## The biaxial strain in the (110) plane that gives Al2Ga3InN6 (P-4m2) a chosen band gap

For Al2Ga3InN6 (P-4m2), the band gap depends on biaxial strain in the (110) plane. The aim is a value of 2.543 eV, within 0.004 eV. The calculations are done with HSE06@PBE in GPAW. The structures came from an earlier relaxation. That relaxation used PBE. The settings at which a calculation may be performed are restricted to -2.25, -1.5, -0.75 and 0 %.

Start at 0 %. The result is 2.487 eV.
The first run used a setting at one end of the range. Its result was too low. Only settings on one side remain. The next run uses -1.5 %. It gives 2.542 eV.
The value is close enough to the target. No further runs are needed.